### Locating the biaxial strain in the (001) plane at which Zn4Cd2Te3S3 (Cm) attains a target mean nearest-neighbour distance

For Zn4Cd2Te3S3 (Cm), the biaxial strain in the (001) plane required for a mean nearest-neighbour distance of 2.502 Å within 0.001 Å is located by successive PBE runs in the unnamed plane-wave code. Calculations are available only at the following settings: 0, +1, +2 and +3 %.

The search starts at 0 %, giving 2.486 Å. The result so far is too low. Given that stretching a crystal usually moves its atoms apart, +1 % is chosen next and yields 2.492 Å. A straight line through the last two runs reaches the target at about +2.7 %. The nearest available setting, +3 %, gives 2.502 Å. This meets the target of 2.502 Å within tolerance, and the search stops.

All runs described above are listed below in the order performed.

| strain (%) | mean nearest-neighbour distance (Å) |
|---|---|
| 0 | 2.486 |
| 1 | 2.492 |
| 3 | 2.502 |